## The volume per atom across crystals of space group R-3m and how to hit a target

The aim here is to find, among 9 crystals of space group R-3m, one with a volume per atom of 12.88 Å³ to within 0.30 Å³. Each candidate is calculated in turn using PBE in VASP.

We already know the mean atomic mass of each candidate, collected in the table below.

| candidate | mean atomic mass (u) |
|---|---|
| CuAg2O2 | 62.26 |
| SnPbSe2 | 120.96 |
| ZnSiN2 | 30.37 |
| LiCo7O8 | 34.22 |
| LiCo6Pb4 | 108.12 |
| LuHfCr7 | 79.71 |
| Pr2Al2Co15 | 64.20 |
| NaLuO2 | 57.49 |
| CrCo10Cu4Sn5 | 74.45 |

Looking at earlier results for crystals of space group R-3m, a higher mean atomic mass usually comes with a larger volume per atom. The search makes use of this.

First up is LiCo6Pb4, which gives 16.80 Å³. Since the result is above the target, the next candidate should have a lower mean atomic mass. We pick LuHfCr7 (79.71 u), which gives 14.49 Å³. A linear estimate through the two most recent results gives a mean atomic mass of about 59.91 u. Of the candidates still available, CuAg2O2 lies nearest at 62.26 u, and its result is 12.49 Å³. From a linear estimate based on the last two results, the target lies at a mean atomic mass of about 65.66 u. Among those left, Pr2Al2Co15 is nearest (64.20 u) and gives 13.29 Å³. The search ended without a match. Going by the results so far and the rule that guided the search, the wanted crystal should have a mean atomic mass between 62.26 u and 64.20 u, but none of the untried candidates falls in that range. The closest result was that of CuAg2O2, at 12.49 Å³.